The question here is at which biaxial strain in the (0001) plane the volume per atom of AlGa2N3 (P3m1) reaches 11.43 Å³, within 0.03 Å³. I answer it with calculations using PBEsol in ABINIT. The calculations can be set up at 0, +1, +2 and +3 %, and at no other settings.

At 0 % the result is 11.08 Å³.

The value so far is too low. Since stretching a crystal usually gives it more volume, the next run moves to +2 %, which gives 11.44 Å³.

With this result inside the tolerance, the search is complete after two runs.